We want the volume per atom of Ga2SbAs (R3m) to come to 26.28 Å³, give or take 0.05 Å³, by changing the strain along [0001] under uniaxial stress. Each run is a calculation with PBEsol in GPAW. Only the following settings are available for runs: -3, -1.5, 0, +1.5 and +3 %.

A first calculation at 0 % yields 25.79 Å³. Here stretching a crystal usually gives it more volume. With the value so far too low, that places the next run at +3 %, and the result there is 26.26 Å³. We have reached the target of 26.28 Å³ within the tolerance, which ends the search.